Finding the pressure at which ZrAg2WS4 (P3m1) reaches a target lattice parameter a

The task is to bring the lattice parameter a of ZrAg2WS4 (P3m1) to 3.2895 Å, within 0.0009 Å, by changing the pressure. Each run is a PBE+D3(BJ) calculation in VASP. The choice is limited to 0, 0.5, 1 and 1.5 GPa. A run at a setting in between is not possible.

Our first calculation is at 0 GPa. It yields 3.2945 Å. From physics we know that pressure usually shortens the lattice parameters. The current value is too high, so we move to 1 GPa. The result is 3.2830 Å. The linear estimate from the last two runs is about 0.43 GPa. The closest setting we can use is 0.5 GPa. There the result is 3.2889 Å. The result lies within the tolerance of the target value. We stop.